This search seeks the shear strain between [1-100] and [11-20] for which C (P6_3/mmc) has a mean nearest-neighbour distance of 1.430 Å, with a tolerance of 0.001 Å. Each run is a vdW-DF-cx calculation performed in SIESTA. Within this study, a crystal can be evaluated at 0, +1.12, +2.25 and +3.38 % only.

The search begins at +1.12 %, where the result is 1.435 Å. As the result exceeds the target and its dependence on the setting is not yet known, a second point is taken at +3.38 %, which gives 1.426 Å.

A linear estimate from the last two runs places the target near +2.4 %. The closest setting available is +2.25 %, which yields 1.430 Å. With this result inside the tolerance, the search is complete after three runs.